## Adjusting the strain normal to the plane of AlAs (zinc blende) by biaxial strain in the (110) plane

Calculations with CHGNet 0.3.0 in the chgnet package are carried out at several settings of biaxial strain in the (110) plane in order to determine where the strain normal to the plane of AlAs (zinc blende) reaches 2.3 %, within 0.2 %. The set of admissible settings is restricted to -1.6, -0.8, +0.8 and +1.6 %.

The first run, at +1.6 %, gives −2.4 %. At this stage the result is too low. It is known that a crystal that is stretched in a plane usually gets thinner across it. The search therefore moves to +0.8 %, where the calculated value is −1.1 %. A straight line through the last two runs reaches the target at about −1.29 %. The nearest available setting is −1.6 %, which gives 2.2 %. The deviation from 2.3 % is within the tolerance. The search is therefore complete after three runs.

A complete record of the runs described above, in the order of execution, is given below.

<table>
<tr><th>strain (%)</th><th>normal strain (%)</th></tr>
<tr><td>1.6</td><td>−2.4</td></tr>
<tr><td>0.8</td><td>−1.1</td></tr>
<tr><td>−1.6</td><td>2.2</td></tr>
</table>